# Choice of biaxial strain in the (10-10) plane for a required volume per atom in LaYScAlO6 (R3)

The volume per atom of LaYScAlO6 (R3) depends on the biaxial strain in the (10-10) plane. Target: 11.774 Å³, tolerance 0.020 Å³. Each run is an r2SCAN calculation in VASP. Results can be obtained only for 0, +0.8, +1.6 and +2.4 %.

At +1.6 %, the first calculation gives 12.031 Å³. The last result was too high. The next step follows because stretching a crystal usually gives it more volume. It is +0.8 %, which gives 11.903 Å³. By a straight line through the last two results, the target lies at about −0.01 %. Closest setting: 0 %. It gives 11.774 Å³. That meets the target of 11.774 Å³ within the tolerance. No further runs are needed.